Using PBEsol in the unnamed code, I searched for the biaxial strain in the (0001) plane that gives Zr (hcp) a c-axis Drude plasma energy of 4.223 eV, within 0.020 eV. I can give results for -1, 0, +1 and +2 % only, since these are the settings at which runs are possible.

I start at 0 %, which gives 4.500 eV. This is above the target, and one run does not show which way to move. A second run at -1 % gives 4.625 eV. A linear estimate gives about +2.2 %. The nearest setting to that is +2 %, where the result is 4.227 eV. This is within the tolerance, so I stopped after three runs.

I collect the runs from this section in the following table, in chronological order.

```
strain (%)  c-axis Drude plasma energy (eV)
0                                     4.500
-1                                    4.625
2                                     4.227
```